# Finding the pressure that gives InTe (rock salt) a chosen lattice parameter a

At which pressure does the lattice parameter a of InTe (rock salt) reach 6.1735 Å, to within 0.0040 Å? Calculations with PBEsol in CP2K 2026.2 are used to find out. Calculations can be run only at the following settings: 0, 0.5, 1 and 2 GPa.

At 1 GPa, the starting point, the result is 6.1554 Å. So far the result is too low. Given that pressure usually shortens the lattice parameters, the setting on the side indicated is 0 GPa, and it yields 6.1964 Å. The last two points, joined by a straight line, reach the target at about 0.56 GPa. The closest available setting, 0.5 GPa, gives 6.1753 Å. This is within the tolerance of the target, and the search is complete.